# Locating a target density of states near the Fermi level within crystals that contain ruthenium

Objective: identify which of 10 crystals that contain ruthenium has a density of states near the Fermi level of 0.298 states/eV per atom, within 0.020 states/eV per atom. The density of states near the Fermi level is calculated for one candidate at a time with r2SCAN in GPAW 26.7.0.

Values of mean nearest-neighbour distance for all candidates are available from earlier calculations and are given in the table.

```
candidate  structure  mean nearest-neighbour distance (Å)
Ru3Si2         P-6m2                                 2.42
ScZn2Ru      Heusler                                 2.70
NbAlRhRu        P4mm                                 2.62
TiRuBi2O6       C2/m                                 2.03
Ru2N            R-3m                                 2.12
KRu2BiO6      P4/mmm                                 2.09
RbRu2BiO6     P4/mmm                                 2.10
TaAlRhRu        P4mm                                 2.62
RuWN          P4/nmm                                 2.30
Ti2CuRu       P4/mmm                                 2.65
```

Earlier results for crystals that contain ruthenium show that those with a larger mean nearest-neighbour distance mostly have a higher density of states near the Fermi level. This guides the choice of candidates. Candidate 1: NbAlRhRu. Calculated density of states near the Fermi level: 0.606 states/eV per atom. Since the value exceeds the target, the search moves to a smaller mean nearest-neighbour distance. RuWN, at 2.30 Å, gives 0.691 states/eV per atom. RuWN moves the result in the wrong direction. The rule based on mean nearest-neighbour distance does not hold in this case, and the search is continued. To lower the result, TiRuBi2O6 is chosen, whose mean nearest-neighbour distance is smaller (2.03 Å). Its value is 0.290 states/eV per atom. The search is complete: the crystal sought has been identified after three runs.